Goal: a minimum direct gap of 2.088 eV ± 0.020 eV for Ga2SeS (P-6m2), by varying the biaxial strain in the (0001) plane. Calculations: HSE06@PBE, GPAW 26.7.0. Each structure was first relaxed with PBE+D3(BJ). Runs are possible only at -1.5, -1, -0.5 and 0 %.

At 0 %: 1.825 eV. With the extreme setting the value is too low, which leaves settings on one side only. −0.5 % comes next and gives 1.959 eV. A linear estimate puts the target at about −0.98 %, so −1 % is next and gives 2.094 eV. The target of 2.088 eV is met within the tolerance, and the search stops here.